# Search for the share of S replaced by Se at which Li2S (antifluorite) reaches a target band gap

It is to be determined at which share of S replaced by Se the band gap of Li2S (antifluorite) reaches 4.80 eV, within 0.07 eV. This is answered by calculations with G0W0@PBEsol in VASP. The geometries are those obtained from an earlier relaxation with PBE. Runs are possible at the following settings only: 0, 25, 50, 75 and 100 %.

At 75 %, a value of 4.37 eV is obtained in the first run. The value obtained so far lies below the target. To determine the direction in which to proceed, a run at 100 % is added, and 4.32 eV is obtained. To reverse the last change, which led away from the target, the next run is placed at 25 %. The result is 4.59 eV. The direction of the last step was correct, but its size was too small. A further step to 0 % gives 4.94 eV. No setting meets the tolerance. The target of 4.80 eV lies between the results for the neighbouring settings 0 % and 25 %, but neither result is close enough. The closest is 0 %, with 4.94 eV. A straight line between the two results reaches the target at about 10 %.